Out of 14 crystals that contain cadmium, we want one whose minimum direct gap comes to 1.9 eV, with a tolerance of 0.1 eV. The minimum direct gap is computed with HSE06 in VASP, one candidate after another. Before running these calculations, we relaxed all structures with PBE.

We already know the mean atomic mass of all candidates. Here it is:

| candidate | structure | mean atomic mass (u) |
|---|---|---|
| CsCdF3 | cubic perovskite | 60.46 |
| Cd5Te3Se2 | R3m | 110.28 |
| TiCd2O4 | Pbam | 48.10 |
| CdPb4Se5 | I-4m2 | 133.61 |
| MgZnCdTe3 | P3m1 | 97.48 |
| ZnBe2Cd3Se5S | P3m1 | 70.63 |
| Cd3Te2S | I-4m2 | 104.08 |
| Sc2CdS4 | spinel | 47.22 |
| Y2CdS4 | spinel | 59.78 |
| BeCd3Se2S2 | P3m1 | 71.04 |
| CdHgS2 | P-4m2 | 94.28 |
| Cd2TeSe | R3m | 107.85 |
| MgCdSn2O4 | Amm2 | 54.77 |
| CaCdCo4O8 | F-43m | 36.87 |

Earlier results for crystals that contain cadmium show that those with a higher mean atomic mass mostly have a smaller minimum direct gap. We use this to guide the choice.

For Cd3Te2S, the first crystal we try, the result is 1.4 eV. That is too low, so we move to a crystal with a lower mean atomic mass: CdHgS2, at 94.28 u. It gives 1.2 eV. The result for CdHgS2 breaks the rule of thumb, a reminder that the mean atomic mass is not the only factor. The search continues. We are below the target. The next crystal, BeCd3Se2S2, has a lower mean atomic mass (71.04 u) and gives 2.0 eV. Its value is close enough to 1.9 eV, which makes it the crystal we wanted. The search took three runs.